Target: a Debye temperature of 275.46 K, within 20.00 K, among 11 crystals of space group I4/mmm. Each candidate is calculated separately with PET-OMAD-S in UPET 0.3.1. The following table gives the mean atomic mass, known beforehand, for every candidate.

| candidate | mean atomic mass (u) |
|---|---|
| Ge | 72.6 |
| AuPdSn | 140.7 |
| Ca | 40.1 |
| Sc2PC2 | 29.0 |
| YSc4N5 | 33.9 |
| Nb2Mo | 93.9 |
| Al2GaN3 | 27.6 |
| ZrCd3 | 107.1 |
| SrFe2P2 | 52.3 |
| Ca4CCl4 | 34.9 |
| Ti4Al3Cu | 42.0 |

The selection uses a trend seen in earlier results for crystals of space group I4/mmm: a higher mean atomic mass mostly comes with a lower Debye temperature.

Run 1: Ti4Al3Cu, Debye temperature 461.43 K. The result is too high. Ge, with a higher mean atomic mass of 72.6 u, follows and gives 274.46 K. This crystal satisfies the tolerance for the target value 275.46 K, which ends the search after two runs.